# Matching a wanted mean nearest-neighbour distance within crystals of three elements

The aim is to find which of 15 crystals of three elements has a mean nearest-neighbour distance of 2.0855 Å to within 0.0400 Å. Candidates are taken one at a time and calculated with LDA in Quantum ESPRESSO.

We start from the known mean atomic mass of each candidate, listed here.

```
candidate            mean atomic mass (u)
Zr3HfSe8 (P-3m1)                       90
ZrAgIr4 (F-43m)                       161
V2Mn2O7 (C2/m)                         29
GaNiPd2 (Pmm2)                         85
AlBSb2 (R3m)                           70
Zr5SiSb3 (P6_3/mcm)                    94
InAgO2 (P6_3/mmc)                      64
InCuO2 (R-3m)                          53
HfSiO4 (I4_1/amd)                      45
Al3Cu2Pt (P4/mmm)                      67
MgNi3B (Pm-3m)                         42
VBiC2 (R3m)                            71
SrPd2Si2 (I4/mmm)                      71
BAsC2 (Pmm2)                           27
Ti3Cu2Ag (Pmmn)                        63
```

To choose among the candidates, we relied on a trend seen in earlier results for crystals of three elements: a higher mean atomic mass mostly comes with a larger mean nearest-neighbour distance.

1. We start with Al3Cu2Pt, which gives 2.5686 Å.
2. Since the value is too high, the next choice is BAsC2, with a lower mean atomic mass of 27 u. Its result is 1.7404 Å.
3. A linear estimate from the last two results gives a mean atomic mass of about 44 u. The closest remaining candidate is HfSiO4, at 45 u. It gives 1.6977 Å.
4. With HfSiO4 the value went the wrong way, contrary to the rule of thumb. This shows that the mean atomic mass alone does not decide the result, and the search goes on. Since the value is too low, the next choice is InAgO2, with a higher mean atomic mass of 64 u. Its result is 2.0663 Å.

This crystal is the one the search was after. Finding it took four runs in total.